Locating the strain along [001] under uniaxial stress at which MnCoNi2 (Pmmm) reaches a target density

Using the unnamed code with PBEsol, we locate the strain along [001] under uniaxial stress at which MnCoNi2 (Pmmm) reaches a density of 9.009 g/cm³ to within 0.005 g/cm³. The available settings are limited to -1, -0.5, 0, +0.5 and +1 %.

We start at +1 % and obtain 8.964 g/cm³.

We know that stretching a crystal usually lowers its density. As the present value is too low, the search continues with 0 % and obtains 9.012 g/cm³.

The search therefore ends after two runs, since the result falls within the tolerance.

Interpolating between the runs, we estimate that exactly 9.009 g/cm³ is reached at about +0.063 %.